Sought: the biaxial strain in the (001) plane at which Al4SbAs2P (Pm) has a maximum zone-centre phonon frequency without LO shift of 406.78 cm⁻¹, within 0.80 cm⁻¹. Calculations with PBEsol in GPAW 26.7.0. Only the settings -3, -2, -1 and 0 % are available for runs.

At 0 % the value is 402.48 cm⁻¹. With the value from the extreme setting too low, the search moves inward to -2 %, which gives 410.74 cm⁻¹.

A straight line through the last two runs reaches the target at about -1.0 %. The nearest available setting, -1 %, gives 406.28 cm⁻¹. The search is complete after three runs, as this result lies within tolerance.